**Selecting from crystals that contain hafnium by their effective hole masses**

Calculations with HSE06, carried out in VASP 6.6.1 for one candidate after another, are used to find which of 8 crystals that contain hafnium has an effective hole mass of 2.03 mₑ within 0.06 mₑ. Geometries were taken from an earlier relaxation with r2SCAN.

Each candidate has a minimum direct gap known from earlier calculations. These values appear in the following table.

```
candidate      structure  minimum direct gap (eV)
ZrHf2TiO8           C2/m                    4.126
ZrHf2GeO8           C2/m                    4.058
HfSi2GeO8             Pm                    3.715
Hf2AlPt2Sb         I-42d                    1.362
Ca3HfTiO7           I4mm                    3.664
HfNiGe      half-Heusler                    1.704
BaHfAs2O8          P-3m1                    5.878
Hf2InPt2Sb         I-42d                    1.199
```

Previous results for crystals that contain hafnium indicate that a larger minimum direct gap mostly comes with a larger effective hole mass. Candidates are chosen with this in mind.

For Hf2InPt2Sb, the first candidate, the calculation gives 0.41 mₑ. The result lies below the target. The next candidate therefore has a larger minimum direct gap, namely ZrHf2TiO8 at 4.126 eV, and gives 2.04 mₑ. Here the target of 2.03 mₑ is met, and the crystal in question has been found after two runs.